The aim of this part was to find the pressure at which the band gap of YTaO4 (P-4m2) reached 2.115 eV, within 0.006 eV. To answer this, calculations were run with PBEsol in SIESTA 5.4.2. Calculations could be done only for the settings 0, 2.5, 5, 7.5 and 10 GPa, and no values between or beyond these were available.

A first run was made at 0 GPa. It gave 2.244 eV. Since the first run had been at the end of the available settings and its value was too high, the remaining candidates all lay on one side. Running 5 GPa next gave 2.209 eV. The last step had not gone far enough, although the direction was correct. The next run, at 10 GPa, gave 2.119 eV. This met the target of 2.115 eV within the tolerance, so the search was complete.